## Among crystals of space group P-3m1: a crystal with a specified Debye temperature

Among 10 crystals of space group P-3m1, the task is to find a crystal whose Debye temperature is 643.08 K to within 20.00 K. The Debye temperature is calculated with PBEsol, in VASP 6.6.1, candidate by candidate.

The table sets out the volume per atom of every candidate, as known from earlier calculations.

\begin{tabular}{lr}
\hline
candidate & volume per atom (Å³) \\
\hline
Hf2PC & 14.8 \\
SrGa2H2 & 15.0 \\
ZrNbC2 & 12.5 \\
SrIn2H2 & 18.8 \\
Sc3C2Br & 15.4 \\
SrAl2H2 & 16.0 \\
Cd3Pd2 & 19.2 \\
Ca3Sb2 & 32.0 \\
Hf2TiC2N & 11.2 \\
Y3Mg2Sn & 25.8 \\
\hline
\end{tabular}

Among crystals of space group P-3m1, a larger volume per atom has mostly gone with a lower Debye temperature in earlier results. The choice follows this.

Starting with Ca3Sb2, the calculated Debye temperature is 219.58 K. As the value is below the target, Sc3C2Br is chosen next for its smaller volume per atom of 15.4 Å³. It yields 540.20 K. Too low, so the search moves to a smaller volume per atom and takes Hf2TiC2N, with 11.2 Å³. The result is 631.41 K. This crystal is the one sought, and the search ends.